Which of 13 crystals of four elements has a band gap of 1.0 eV, within 0.2 eV? We answer this by calculating the band gap with HSE06@PBE in GPAW 26.7.0, one candidate after the other. All structures were first relaxed with PBE and then used as they were. To guide the choice, here is the mean atomic mass of every candidate, known before the search.

| candidate | structure | mean atomic mass (u) |
|---|---|---|
| NaSnIBr2 | P4/mmm | 85.68 |
| Ge2BiSbTe5 | Cm | 123.78 |
| Zn2Al3GaO8 | Cm | 29.24 |
| Li2TaAsO6 | R3 | 36.57 |
| CsLiNb2O6 | R3 | 42.17 |
| SiSnCO6 | P2 | 28.31 |
| CaSnBi2O6 | R-3 | 67.27 |
| Li2TaNbO6 | Amm2 | 38.37 |
| Cs9K3In2As6 | Pm | 99.63 |
| Zn2Pb4Te5Se | Pm | 139.71 |
| Li2ZnCdP2 | R3m | 42.27 |
| TaBiP4O10 | Pc | 42.11 |
| Mg3Zn2CdTe6 | P3m1 | 90.14 |

In earlier results for crystals of four elements, the band gap has mostly been smaller where the mean atomic mass is higher, so the mean atomic mass serves as a guide for picking candidates. We start with TaBiP4O10, which gives 2.6 eV. The target lies below this result, so the search continues with CaSnBi2O6, which has a higher mean atomic mass of 67.27 u. It yields 4.0 eV. Here the rule of thumb fails: the result for CaSnBi2O6 lies further from the target. The mean atomic mass is only part of the picture, and the search continues. Since the value is too high, we pick Ge2BiSbTe5, whose mean atomic mass is higher at 123.78 u. The calculation gives 0.5 eV. That is too low, so the next candidate has a lower mean atomic mass: Cs9K3In2As6, with 99.63 u. It gives 1.0 eV. This is the crystal the search was looking for.